Goal: find one of 14 crystals that contain gallium with an effective electron mass of 0.342 mₑ, within 0.020 mₑ. Candidates are calculated one by one with PBE+D3 in CP2K. Before these calculations, all structures had been relaxed with PBE+D3(BJ). For each candidate, the minimum direct gap is known from earlier calculations. The table shows these values.

| candidate | structure | minimum direct gap (eV) |
|---|---|---|
| GaB5P2N4 | Cm | 1.55 |
| Ga3InSe4 | Cm | 0.53 |
| GaInSe2 | R3m | 0.32 |
| GaSe | P-6m2 | 0.73 |
| GaInSeS | R3m | 0.76 |
| Ca3Ga2Cl2O5 | I4/mmm | 3.35 |
| Al3Ga5Se8 | P3m1 | 1.19 |
| Ga5In3TeSe7 | Cm | 0.44 |
| Ga8Te3Se3S2 | Cm | 0.59 |
| Ga3InSe4 | P3m1 | 0.51 |
| GaAgBr4 | C2/m | 1.22 |
| GaB5PN5 | Amm2 | 1.30 |
| Ga3InS4 | P3m1 | 1.18 |
| GaIn3Se4 | Pm | 0.33 |

The choice follows a trend seen in earlier results for crystals that contain gallium. When the minimum direct gap is larger, the effective electron mass is mostly larger too.

First candidate: GaB5P2N4. Result: 0.844 mₑ.

Too high. We pick a candidate with a smaller minimum direct gap, GaInSe2 (0.32 eV). The result is 0.073 mₑ.

A linear estimate from the last two results gives a minimum direct gap of about 0.75 eV. The closest remaining candidate is GaInSeS, at 0.76 eV. The result is 0.120 mₑ.

This is too low. So a crystal with a larger minimum direct gap is next: GaB5PN5, with 1.30 eV. It gives 0.483 mₑ.

Linear estimate: a minimum direct gap of about 1.09 eV. Nearest remaining candidate: Ga3InS4 (1.18 eV). Result: 0.176 mₑ.

This falls short. The next candidate, GaAgBr4, has a larger minimum direct gap of 1.22 eV. Its result is 0.349 mₑ.

This crystal meets the target of 0.342 mₑ. The search ends here.